### Finding the pressure that gives Ta (bcc) the wanted mean nearest-neighbour distance

We look for the pressure that gives Ta (bcc) a mean nearest-neighbour distance of 2.87 Å, within 0.01 Å. Each run is a PBE calculation in VASP. Pick the setting from this list: 0, 5, 10 and 20 GPa. Other values cannot be run.

First we calculate at 5 GPa. This gives 2.85 Å.

So far the result is too low. We use a known fact here: pressure usually brings the atoms closer together. This points to 0 GPa, which gives 2.87 Å.

The result is within the tolerance. The search is done.